This section looks for the biaxial strain in the (0001) plane that brings the band gap of CdPtF6 (R-3) to 5.592 eV within 0.005 eV. Each run is an r2SCAN0 calculation in VASP 6.6.1. Structure relaxation was done beforehand, using PBEsol. Calculations are limited to this set: -2.4, -1.2, 0, +1.2 and +2.4 %.

The first run, at 0 %, gives 5.545 eV. We are below the target and do not yet know which way to go, so we also run at +2.4 %. That gives 5.496 eV. From the last two runs, a linear estimate puts the target at roughly -2.3 %. We run at -2.4 %, as close as we can get, and obtain 5.592 eV. This value is close enough to the target, and we stop after three runs.

The table below lists every run described above, in the order in which it was made.

\begin{tabular}{lr}
\hline
strain (\%) & band gap (eV) \\
\hline
0 & 5.545 \\
2.4 & 5.496 \\
-2.4 & 5.592 \\
\hline
\end{tabular}